I searched for the biaxial strain in the (001) plane that gives Zr2Ti3N5 (I4/mmm) an in-plane stress of 4.61 GPa, accepting a deviation of 0.90 GPa. All runs used RPBE with VASP 6.6.1. The available settings are limited to -1.5, -0.75, +0.75 and +1.5 %, so the answer has to be taken from among these.

At -1.5 %, the calculation gives -9.53 GPa. Because more stretching needs more tensile stress, and the current value is too low, the appropriate next step is -0.75 %. The run there gives -4.50 GPa.

Linearly, the target would be reached at about +0.61 %. The nearest setting available is +0.75 %, and it yields 4.00 GPa. That is close enough to the target of 4.61 GPa, and the search concludes after three runs.